At which share of H replaced by I does the Young's modulus of LiH (rock salt) reach 47.4 GPa, within 1.0 GPa? I answer this with LDA calculations in Quantum ESPRESSO. The available settings are 0, 25, 75 and 100 %. I cannot run the calculation at any other value.

The first run, at 25 %, gives 50.3 GPa. That is too high, and one run does not tell me which way to go, so I make a second run at 0 %. It gives 104.6 GPa.

The last step went the wrong way, so I run at 75 %, on the other side. It gives 43.4 GPa. Between the neighbouring settings 25 % and 75 % the result passes 47.4 GPa, but it lands within the tolerance at neither. The nearest result is 50.3 GPa, at 25 %. A straight-line estimate places the target at about 46 %.

Below is the full list of runs described above, from first to last.

```
share replaced (%)	Young's modulus (GPa)
25	50.3
0	104.6
75	43.4
```